**Crystals of space group P1 that contain tungsten screened for a given density**

This search went through 10 crystals of space group P1 that contain tungsten to find one with a density of 14.761 g/cm³, within 0.400 g/cm³, with the density obtained for each candidate in turn from PET-OMat-S calculations in UPET 0.3.1.

The known mean atomic mass of each candidate is given below.

```json
[
  {"candidate": "Zr3WO8", "mean atomic mass (u)": 48.79},
  {"candidate": "Al5InWO12", "mean atomic mass (u)": 32.92},
  {"candidate": "ZnCd5W2N8", "mean atomic mass (u)": 69.20},
  {"candidate": "TaNb2W3", "mean atomic mass (u)": 153.05},
  {"candidate": "Zn5CdW2N8", "mean atomic mass (u)": 57.44},
  {"candidate": "Nb2PtIrW2Mo2", "mean atomic mass (u)": 141.59},
  {"candidate": "CrW4MoN6", "mean atomic mass (u)": 80.61},
  {"candidate": "Li2CuWMoO8", "mean atomic mass (u)": 37.32},
  {"candidate": "MgW2P2O10", "mean atomic mass (u)": 40.93},
  {"candidate": "CrWMo2O12", "mean atomic mass (u)": 38.73}
]
```

Earlier results for crystals of space group P1 that contain tungsten showed that those with a higher mean atomic mass mostly had a higher density, and this guided the choice of candidates. The calculation for the first candidate, CrWMo2O12, gave 4.680 g/cm³. The result was below the target, and we moved to a higher mean atomic mass with Nb2PtIrW2Mo2 (141.59 u), which gave 14.417 g/cm³. This crystal met the requirement, and no further candidates were checked.